### Finding the pressure that gives V12AlSn3 (Pmmm) the wanted mean nearest-neighbour distance

We seek the pressure at which V12AlSn3 (Pmmm) attains a mean nearest-neighbour distance of 2.4370 Å to within 0.0040 Å, determining it through r2SCAN calculations in VASP. Because runs can be performed only at 0, 5, 10 and 20 GPa, the discussion that follows is confined to these settings.

The search begins at 0 GPa, where the result is 2.4771 Å. The result so far was too high, and since pressure usually brings the atoms closer together, the next run used 10 GPa, which gave 2.4360 Å.

This value is within the tolerance of the target, so no further runs were needed, and the search was complete after two runs. Between the calculated settings, exactly 2.4370 Å would correspond to roughly 9.76 GPa.